**Searching crystals of space group P2/m for a given maximum zone-centre phonon frequency without LO shift**

So we have 9 crystals of space group P2/m to pick from. Target maximum zone-centre phonon frequency without LO shift: 906.68 cm⁻¹, tolerance 5.00 cm⁻¹. Calculations are rigid-ion Morse in LAMMPS 22 Jul 2025, one crystal at a time. The table below shows the mean nearest-neighbour distance for each candidate. We have these from earlier calculations.

```
candidate  mean nearest-neighbour distance (Å)
Li2CoGeO4                               1.9639
SiGe2SnO8                               1.8573
ZrSi2GeO8                               1.8197
Zr3GeO8                                 2.0078
SiGeSn2O8                               1.8766
Mg4SiSnO8                               1.9322
ZrGe3O8                                 1.8892
ZrTi3O8                                 1.9526
Si2GeSnO8                               1.8266
```

For crystals of space group P2/m, a larger mean nearest-neighbour distance mostly goes with a lower maximum zone-centre phonon frequency without LO shift. That is what earlier results show. So it guides our choice. Let's begin with ZrGe3O8. We get 968.53 cm⁻¹. The value is too high, so we move to a larger mean nearest-neighbour distance. We take ZrTi3O8 (1.9526 Å) and get 905.79 cm⁻¹. So this is the crystal we were looking for.